Screening crystals that contain antimony for a target density

The question is which of 13 crystals that contain antimony has a density of 10.7 g/cm³, within 0.2 g/cm³. The density is calculated with PBE in VASP 6.6.1, one candidate at a time. The mean atomic mass of each candidate, known in advance, is listed here.

| candidate | structure | mean atomic mass (u) |
|---|---|---|
| PtSb3 | Cu3Au type | 140.09 |
| GaSb | I-43m | 95.74 |
| Sb3S | P6_3/mmc | 99.34 |
| ScSbTe4 | P-6m2 | 112.85 |
| HfAu3Sb | Pm-3m | 178.23 |
| Sb2Se | antifluorite | 107.50 |
| SbH | rock salt | 61.38 |
| NaLuSbH | P4/mmm | 80.18 |
| Ga2SbAs | R3m | 84.03 |
| Sb2TeO4 | Cmmm | 62.16 |
| Sb2As2C | P6_3/mmc | 81.08 |
| Al3B2Sb | P4/mmm | 37.39 |
| ScSbSe3 | P6/mmm | 80.73 |

For crystals that contain antimony, previous results suggest that the mean atomic mass and the density tend to rise together. So a candidate with a higher mean atomic mass is likely to have a higher density as well.

First up is PtSb3, with a density of 9.9 g/cm³. Too low. A higher mean atomic mass should help, so HfAu3Sb is next, with a mean atomic mass of 178.23 u, and it gives 10.7 g/cm³. So this crystal is the one, found after two runs.